Finding the pressure that gives AlB2N3 (Cmc2_1) a wanted volume per atom

For AlB2N3 (Cmc2_1), we look for the pressure that brings the volume per atom to 7.223 Å³, within 0.020 Å³. Each setting is calculated with PBE, using GPAW. The available settings are 0, 4, 8, 12 and 16 GPa. Runs at other values are not possible.

The first run, at 0 GPa, gives 7.335 Å³. The value so far is too high. Since pressure lowers the volume per atom, the next setting should lie on the side that corrects this, so the next run uses 4 GPa. It gives 7.232 Å³. That is close enough to the target 7.223 Å³, and the search ends after two runs.